Search over biaxial strain in the (100) plane for a chosen density of Tl6SiGeF14 (Cmmm)

Calculations with PBEsol in GPAW 26.7.0 were used to find at which biaxial strain in the (100) plane the density of Tl6SiGeF14 (Cmmm) came to 7.026 g/cm³, within 0.010 g/cm³. The runs were restricted to the following settings: -1.2, 0, +1.2 and +2.4 %.

Starting at -1.2 %, the calculation returned 7.303 g/cm³. The result up to this point was too high. Because stretching a crystal usually lowers its density, the setting was changed to 0 %. This gave 7.213 g/cm³. From the last two runs, a linear estimate placed the target at roughly +2.5 %. The nearest setting available was +2.4 %, which gave 7.028 g/cm³. With this value inside the tolerance, the search was complete after three runs.